**Finding the biaxial strain in the (100) plane that gives Nb4N3 (I4/mmm) a chosen volume per atom**

For Nb4N3 (I4/mmm), the question is which biaxial strain in the (100) plane brings the volume per atom to 11.97 Å³ within 0.04 Å³. Calculations with PBEsol in Quantum ESPRESSO 7.5 were used to find out. It should be said that runs could only be carried out at 0, +1, +2 and +3 %, and no intermediate settings were considered.

The search began with a run at 0 %, giving 11.67 Å³. It is known that stretching a crystal usually gives it more volume. As the result up to this point was too low, this pointed towards +2 %, which gave 12.06 Å³. The target is bracketed by the runs at 0 % and +2 %, and the run at +1 %, in between, gives 11.87 Å³. The search found no setting within the tolerance. The results for +1 % and +2 %, which are neighbours, lie on either side of the target of 11.97 Å³. Of these, +2 % is closer, with 12.06 Å³. By linear interpolation, the target would be reached at about +1.5 %.